Screening crystals that contain selenium for a given Grüneisen parameter

To find which of 12 crystals that contain selenium has a Grüneisen parameter within 0.06 of 1.68, I calculated the candidates in turn with PET-OMAD-S, using UPET. Here is the shear modulus for each candidate, taken from earlier calculations:

| candidate | structure | shear modulus (GPa) |
|---|---|---|
| Li4SeS | P4/mmm | 28.0 |
| Mg3ZnSe4 | Cm | 15.0 |
| Cd4Te3Se | P-43m | 13.2 |
| RuSe2 | Pa-3 | 100.9 |
| Rb6TeSe2 | Immm | 6.0 |
| OsSe2 | Pa-3 | 98.5 |
| Zn2SeS | P-4m2 | 30.6 |
| HfGeSe | P4/nmm | 68.2 |
| Y4Se3S | Pm-3m | 30.2 |
| MgTiSe3 | R-3 | 25.6 |
| Cd4TeSe3 | P-43m | 14.2 |
| MgSe | rock salt | 42.3 |

The choice was guided by earlier results on crystals that contain selenium: those with a higher shear modulus mostly also have a larger Grüneisen parameter.

I started with HfGeSe, whose Grüneisen parameter came out at 1.60.

Too low. Next I took OsSe2, whose shear modulus is higher (98.5 GPa), and got 1.70.

That makes this the crystal I was after, matching 1.68 closely enough.